The aim is to find the share of Ge replaced by Sb at which the density of states near the Fermi level of SiGe7 (R3) equals 0.307 states/eV per atom to within 0.005 states/eV per atom. I use PBE calculations carried out with CP2K 2026.2. The geometries come from an earlier relaxation with PBEsol, not from the method used for the properties. The settings available to me were 0, 3.57, 7.14 and 14.29 %, and I have no results in between.

My first run, at 0 %, gives 0.191 states/eV per atom. I began at an extreme of the setting range and obtained a value below the target. That left settings on one side only, and I continued with 7.14 %, which yielded 0.297 states/eV per atom. The change was in the right direction yet too small. I move further, to 14.29 %, and obtain 0.310 states/eV per atom. This is close enough to 0.307 states/eV per atom to meet the tolerance, and I stopped there.